Among 16 single layers, we look for one with an electron affinity of 3.54 eV ± 0.10 eV. Candidates are calculated one by one with PW91 in GPAW 26.7.0. The table lists the band gap of each candidate, taken from earlier calculations.

| candidate | band gap (eV) |
|---|---|
| CaI2 | 3.9 |
| GaN | 1.9 |
| WTe2 | 1.1 |
| BN | 4.6 |
| GaSBr | 1.5 |
| ZnCdCl4 | 4.0 |
| Mg2PbBr6 | 3.4 |
| W3MoO8 | 1.2 |
| Ge6Te5S | 1.0 |
| CrSBr | 0.5 |
| MoSe2 | 1.4 |
| AlP | 2.3 |
| ZrSe2 | 0.5 |
| GaTe | 1.4 |
| CdI2 | 2.5 |
| PtTe2 | 0.7 |

Among single layers, a larger band gap has mostly gone with a smaller electron affinity in earlier results, and the search uses this. The first calculation, for GaTe, gives an electron affinity of 3.93 eV. The value is too high. Moving to a larger band gap, we take GaSBr, whose band gap is 1.5 eV, and obtain 5.00 eV. The result for GaSBr moved away from the target, against the rule of thumb, so the band gap is not all that counts. The search continues. Since the value exceeds the target, we pick Mg2PbBr6, with a larger band gap of 3.4 eV. Its result is 3.53 eV. This is the crystal the search was looking for. It took three runs.